For AlGa2P3 (Cc), we search for the share of P replaced by As that brings the band gap to 1.17 eV, allowing a deviation of 0.04 eV. All runs use PBEsol+D3 in GPAW. Only the following settings are available for runs: 0, 16.7, 50, 83.3 and 100 %.

At 50 %, the starting point, the result is 1.27 eV. This is too high, and one run cannot tell us which way to go. A second run at 16.7 % gives 1.44 eV. From a straight line through the last two points we estimate 70 %. The closest setting available is 83.3 %, giving 1.08 eV. Between 50 % and 83.3 %, which are adjacent settings, the result crosses the target of 1.17 eV. Neither of them is within the tolerance, however. Of the two, 83.3 % comes closest with 1.08 eV. Drawing a straight line between the two results, we would expect the target at about 68 %.